## Picking a crystal from crystals that contain silicon by its effective electron mass

Calculations with PBE+D3(BJ) in GPAW, one candidate at a time, are used to find which of 11 crystals that contain silicon has an effective electron mass of 1.585 mₑ, allowing 0.020 mₑ. Previous calculations supply the starting point here, namely the band gap of each candidate:

| candidate | band gap (eV) |
|---|---|
| SiPbCS (R3m) | 0.49 |
| Zr2SiGeO8 (Pmm2) | 1.66 |
| ZrHfSi2O8 (Amm2) | 2.78 |
| SiSeS (Pbam) | 1.92 |
| Si3As2O9 (P6_3/m) | 4.84 |
| MgSiN2 (P3m1) | 1.61 |
| SiCO4 (Cmmm) | 1.88 |
| SiGeCO2 (C222_1) | 2.09 |
| Al2CdSiO6 (P-3m1) | 0.44 |
| Si2SeS3 (Cm) | 2.23 |
| Si3Ge3As2P4 (Cm) | 0.41 |

Among crystals that contain silicon, the band gap and the effective electron mass tend to rise together in earlier results, so a larger band gap points to a larger effective electron mass. This helps decide where to look.

First in line is MgSiN2, with a calculated effective electron mass of 0.280 mₑ. Since the value is below the target, the search moves to a crystal with a larger band gap, namely Si3As2O9 (4.84 eV), which gives 1.575 mₑ. That is within the tolerance, so this crystal is the one the search was looking for, found after two runs.